The biaxial strain in the (001) plane at which the density of HfCoNiSi2 (Cccm) equals 8.66 g/cm³ within 0.02 g/cm³ is sought. Calculations are carried out with PBEsol in VASP. Runs are restricted to the settings -1.2, 0, +1.2 and +2.4 %.

Starting at 0 %, the first result is 8.95 g/cm³.

Because stretching a crystal usually lowers its density and the current value is too high, +2.4 % is chosen for the next run. It yields 8.66 g/cm³.

This result is accepted as within the tolerance, and the search is concluded.